Which of the crystals of three elements has the wanted density

One of 12 crystals of three elements is to be found whose density is 5.7 g/cm³, to within 0.3 g/cm³. SCAN calculations in VASP 6.6.1 treat one candidate at a time.

The mean atomic mass of each candidate is already known:

```
candidate  structure  mean atomic mass (u)
Hf3CN2         P-3m1                    96
LiCd2Pt      Heusler                   107
NaTaN2          R-3m                    58
Al4GaP5         Imm2                    33
Ga4As3N        P-43m                    65
TaNbN2          Imm2                    75
Ge5SnPb4       I-4m2                   131
CaMoO4        I4_1/a                    33
SnSiO4          Cmmm                    35
KAgI2          P-3m1                   100
AlFe2Si      Heusler                    42
TaMoO4        P2_1/c                    57
```

Since earlier results for crystals of three elements mostly pair a higher mean atomic mass with a higher density, the search is guided by the mean atomic mass. TaNbN2 is calculated first and gives 11.5 g/cm³. The result is above the target. A lower mean atomic mass is needed, so CaMoO4 (33 u) comes next and gives 4.3 g/cm³. Linear estimate from the last two results: mean atomic mass about 41 u. The nearest remaining candidate, AlFe2Si at 42 u, gives 6.5 g/cm³. Drawing a straight line through the last two results gives a mean atomic mass of about 39 u. The closest remaining crystal is SnSiO4, at 35 u, with 5.9 g/cm³. The search is over: this is the crystal sought. Total: four runs.